## Finding the pressure at which Ti2AlC (P6_3/mmc) reaches a target lattice parameter c

At what pressure is the lattice parameter c of Ti2AlC (P6_3/mmc) 13.7451 Å, to within 0.0200 Å? We find out with PET-OMat-S calculations in UPET 0.3.1. Runs are possible only at 0, 3, 6, 9 and 12 GPa.

We start at 9 GPa and get 13.4713 Å. Because pressure usually shortens the lattice parameters, a value that is too low calls for a step toward 6 GPa. That run yields 13.5580 Å.

By a straight line through the two latest runs, the target falls at about -0.5 GPa. The closest setting, 0 GPa, yields 13.7457 Å. With this result inside the tolerance, the search ends. It takes three runs in all.